# Mean nearest-neighbour distance across crystals that contain gallium: finding a crystal with a set value

Problem: which of 12 crystals that contain gallium has a mean nearest-neighbour distance of 2.5547 Å, within 0.0300 Å? The mean nearest-neighbour distance is calculated for one candidate at a time with LDA in GPAW. Already available for each candidate is its mean atomic mass, as listed here.

| candidate | mean atomic mass (u) |
|---|---|
| GaTlAsP (R3m) | 95.0 |
| AlGaIn2B2As6 (Cm) | 66.5 |
| GaInSbAs (P3m1) | 95.3 |
| Ga3InAs4 (P-4m2) | 78.0 |
| Al5GaN6 (P3m1) | 24.1 |
| Cs2LiGaH6 (P-3m1) | 34.9 |
| Ga3Au2Ir2Sn3 (Pm) | 134.4 |
| GaAlP2 (P-4m2) | 39.7 |
| GaPO4 (I-4) | 27.4 |
| K2GaBO4 (F-43m) | 27.8 |
| AgGaS2 (I-42d) | 60.4 |
| Ga3In2AuBi6 (P3m1) | 157.5 |

To guide the choice, we use a trend from earlier results for crystals that contain gallium: those with a higher mean atomic mass mostly have a larger mean nearest-neighbour distance.

Starting with Al5GaN6, the calculation gives a mean nearest-neighbour distance of 1.8903 Å. Too low, then. Next is GaTlAsP, whose mean atomic mass of 95.0 u is higher, and it yields 2.4285 Å. As the value falls short of the target, the next candidate should have a higher mean atomic mass. This is GaInSbAs, at 95.3 u, which gives 2.5301 Å. With this crystal the search ends after three runs.